The aim was to find which of 10 crystals that contain zinc had an effective electron mass of 0.304 mₑ, within 0.006 mₑ. The effective electron mass was calculated for one candidate at a time with r2SCAN+D4 in the unnamed code. For reference, the candidates' minimum direct gaps from earlier calculations were as follows.

\begin{tabular}{lrr}
\hline
candidate & structure & minimum direct gap (eV) \\
\hline
Zn2Cd2SeS3 & R3m & 1.650 \\
ZnHgSe2 & Pna2\_1 & 0.542 \\
Zn5SeS4 & R3m & 2.195 \\
SrZn2O3 & Immm & 2.565 \\
Zn2GaPN4 & I-4 & 3.461 \\
Mg5ZnSe6 & R3 & 3.084 \\
MgZnCd2S4 & Pm & 2.253 \\
Mg3Zn2CdSe3S3 & P31m & 2.414 \\
Ca2ZnO3 & P-3m1 & 4.018 \\
ZnIn2O4 & spinel & 1.972 \\
\hline
\end{tabular}

The choice of candidates followed a trend seen in earlier results for crystals that contain zinc: where the minimum direct gap was larger, the effective electron mass was mostly larger as well.

The first calculation, for Mg3Zn2CdSe3S3, returned 0.182 mₑ. Since the value fell short of the target, Ca2ZnO3 was chosen for its larger minimum direct gap of 4.018 eV. Its result was 0.406 mₑ. A straight line through the two latest results set the target near a minimum direct gap of 3.288 eV, so Zn2GaPN4, at 3.461 eV, was calculated next. It gave 0.301 mₑ. It matched 0.304 mₑ within the tolerance, which identified it as the crystal looked for. The search took three runs.